Calculations with PET-OMat-S in UPET 0.3.1 were used to establish at which strain along [010] under uniaxial stress the volume per atom of In3Ni2Au (Cmmm) comes to 19.360 Å³, with a tolerance of 0.010 Å³. Calculations are available only at -1, 0, +1 and +2 %.

At 0 %, the first calculation yielded 19.283 Å³.

Because stretching a crystal usually gives it more volume, a result that is too low indicates on which side the next setting lies. +2 % was therefore run, giving 19.438 Å³.

A straight line through the last two runs reaches the target at about +1.0 %. The nearest available setting, +1 %, gave 19.358 Å³.

This is within the tolerance of the target, and the search was ended after three runs.